We searched for the thickness of a hydrogen-capped film with (110) faces that brings the minimum direct gap of C (diamond) to 2.35 eV within 0.03 eV, calculating each setting with PBE in GPAW. We took structures that had already been relaxed with PBEsol. The available runs are restricted to 3.8, 5, 6.3 and 7.5 Å, and intermediate settings were not computed.

The search began at 7.5 Å, where the value is 2.15 eV.

With the first run at an extreme setting giving too low a value, there was only one way to go, and 6.3 Å was run next, giving 2.26 eV.

That step went the right way but not far enough, so we moved further to 5 Å, which gives 2.33 eV.

That is close enough to the target, 2.35 eV, and the search stops here after three runs.